We search 14 crystals of two elements for one whose density equals 9.638 g/cm³ within 0.500 g/cm³. Each candidate requires a calculation with PBE, carried out in VASP.

For all candidates, the mean atomic mass is known in advance:

```
candidate  structure  mean atomic mass (u)
NaCl        P6_3/mmc                    29
Al2O3           Pbcn                    20
InAg            R-3m                   111
Mg3Al       P6_3/mmc                    25
RhIr            Pmmm                   148
LaBi       CsCl type                   174
Na3In          Fm-3m                    46
CuO2          rutile                    32
HfS2        P4_2/nmc                    81
NiH        rock salt                    30
Cs5Ag3          P3m1                   124
MoN          WC type                    55
Ta3Ga2        P4/mbm                   136
Co2Ag      CdI2 type                    75
```

The choice is guided by earlier results for crystals of two elements, which show that those with a higher mean atomic mass mostly have a higher density.

The calculation for MoN, the first candidate, yields 8.954 g/cm³. Since the value lies below the target, Co2Ag follows, with its higher mean atomic mass of 75 u. It yields 9.379 g/cm³. This agrees with the target of 9.638 g/cm³ within the tolerance, which identifies the crystal sought after two runs.